We look for the crystal among 10 crystals that contain oxygen whose volume per atom is 11.08 Å³, within 0.20 Å³, and calculate the volume per atom of one candidate at a time with SevenNet-0 in SevenNet. The known mean atomic mass of the candidates is collected in the following table.

| candidate | mean atomic mass (u) |
|---|---|
| BaSrDySbO6 (F-43m) | 60.52 |
| GeSn3O8 (P-4m2) | 46.40 |
| Ba3Ca3AlBiO2 (P-4m2) | 80.02 |
| ZnO (rock salt) | 40.69 |
| Ca2ZrRuO6 (C2/m) | 36.84 |
| Zr2HfSiO8 (I-4) | 43.08 |
| TiSiO4 (I4_1md) | 23.32 |
| Ba2Zr3PbO9 (P4/mmm) | 59.97 |
| SrLi2Ta2O7 (I4/mmm) | 47.95 |
| KLaHf2O6 (I-42m) | 63.10 |

For crystals that contain oxygen, earlier results link a higher mean atomic mass to a larger volume per atom in most cases, and the search relies on this link. A calculation for KLaHf2O6, the first candidate, yields 13.81 Å³. That is too high, so the next candidate has a lower mean atomic mass: BaSrDySbO6, at 60.52 u. It gives 15.13 Å³. Against expectation, BaSrDySbO6 lands further from the target. The mean atomic mass alone does not govern the result, so we keep searching. Since the value is too high, the search moves to SrLi2Ta2O7, whose mean atomic mass is lower at 47.95 u. Its result is 12.23 Å³. The last two results, joined by a straight line, reach the target at a mean atomic mass of about 42.97 u. Next comes Zr2HfSiO8, the closest left at 43.08 u, which gives 10.96 Å³. This crystal fits the target of 11.08 Å³, and the search concludes after four runs in total.